## Searching crystals of space group Imm2 for a given maximum zone-centre phonon frequency without LO shift

The task is to find, among 13 crystals of space group Imm2, one with a maximum zone-centre phonon frequency without LO shift of 770 cm⁻¹ ± 20 cm⁻¹. The candidates are calculated one after another with SevenNet-0 in SevenNet. The mean atomic mass of each candidate is known beforehand. The values are:

```
candidate    mean atomic mass (u)
GaIn4As4P                    86.0
ScTa2FeO8                    49.2
HfTiRuN3                     61.6
SiGe5                        65.2
Si7C3                        23.3
ZrHfSiGeO8                   41.5
BaHfAl2O6                    46.6
Al2Ga3Sb4As                  82.5
BaZrAl2O6                    37.9
AlIn2Sb2As                   95.8
BaTiAl2O6                    33.5
SrTi2PbO6                    48.7
ScAu7Pt                     179.9
```

For crystals of space group Imm2, earlier results suggest that a higher mean atomic mass usually comes with a lower maximum zone-centre phonon frequency without LO shift, so the choice follows that trend.

The first candidate is BaTiAl2O6. Its maximum zone-centre phonon frequency without LO shift comes out as 826 cm⁻¹. A candidate with a higher mean atomic mass should bring the value down. The next one is ZrHfSiGeO8, whose mean atomic mass is 41.5 u, and it gives 795 cm⁻¹. Since the value exceeds the target, we turn to a crystal with a higher mean atomic mass, BaHfAl2O6 (46.6 u). Its result is 754 cm⁻¹. Its result lies within the tolerance, so this is the crystal that was looked for.